Using rev-vdW-DF2 in VASP, we search for the pressure at which the band gap of AlBN2 (Pmmn) equals 3.37 eV, give or take 0.01 eV. Calculations are available only at 0, 1.5, 3 and 6 GPa, so the answer has to be one of these settings.

The first run, at 0 GPa, gives 3.39 eV.

Too high at the outermost setting: the remaining candidates all lie on one side. Moving to 3 GPa, we obtain 3.35 eV.

The linear estimate from the last two runs is about 1.5 GPa. The nearest setting we can use is 1.5 GPa, giving 3.37 eV.

This is within the tolerance, so the search ends here.